Among 12 crystals of space group I-4, we seek one with an effective hole mass of 0.5 mₑ within 0.1 mₑ. The calculations use PBEsol as implemented in CP2K, one candidate at a time. For each candidate, the band gap is known from previous calculations. These values are shown below.

| candidate | band gap (eV) |
|---|---|
| Al4GaAs5 | 1.42 |
| YV2GaO8 | 1.77 |
| AlGa4Sb5 | 0.33 |
| WMoPb2O8 | 2.71 |
| LiZnPS4 | 2.45 |
| LaScNb2O8 | 3.44 |
| AlGaHgS4 | 1.74 |
| AlGa4P5 | 1.52 |
| Mg2SiSnN4 | 2.24 |
| Hf5SiN8 | 1.77 |
| BaSrMo2O8 | 3.80 |
| Cd2SiGeP4 | 1.19 |

In earlier results for crystals of space group I-4, a larger band gap usually accompanies a larger effective hole mass. Candidates are chosen with this in mind.

We compute LaScNb2O8 first and obtain 1.7 mₑ. The value lies above the target, so we move to a smaller band gap. YV2GaO8 has 1.77 eV and gives 1.7 mₑ. The result is too high. We therefore pick a crystal with a smaller band gap: AlGa4Sb5, at 0.33 eV. It gives 0.1 mₑ. The result is too low. We therefore pick a crystal with a larger band gap: Cd2SiGeP4, at 1.19 eV. It gives 0.2 mₑ. This falls short of the target. The next candidate has a larger band gap. We choose AlGa4P5, with 1.52 eV, which yields 0.2 mₑ. The value lies below the target, so we move to a larger band gap. AlGaHgS4 has 1.74 eV and gives 0.4 mₑ. With this result inside the tolerance, the search identifies this crystal and stops.